### Finding the biaxial strain in the (010) plane at which TaW6 (Fmmm) reaches a wanted in-plane stress

At which biaxial strain in the (010) plane does the in-plane stress of TaW6 (Fmmm) reach -5.165 GPa, within 1.000 GPa? We answer this with EAM calculations in LAMMPS. Runs can be performed at -2, -1, +1 and +2 %, but not at any intermediate setting.

We start at -2 %, which gives -11.623 GPa.

Given that more stretching needs more tensile stress, we step from a result that is too low to +1 %. There we find 4.930 GPa.

Drawing a straight line through the latest two points puts the target near -0.8 %. At -1 %, the closest setting, the result is -5.507 GPa.

This is within the tolerance, so the search ends here after three runs.